Using PBEsol in VASP, I searched for the biaxial strain in the (001) plane that gives SiC (zinc blende) a mean nearest-neighbour distance of 1.924 Å, within 0.002 Å. I could only run the calculations at 0, +1.5, +3 and +4.5 %.

The first run, at 0 %, gives 1.888 Å.

The value so far is too low. Since stretching a crystal usually moves its atoms apart, I moved to +3 %, which gave 1.912 Å.

The last two runs, joined by a straight line, point to about +4.5 %. I take +4.5 % as the nearest setting and obtain 1.924 Å.

It meets the target of 1.924 Å within the tolerance, so I made no further runs.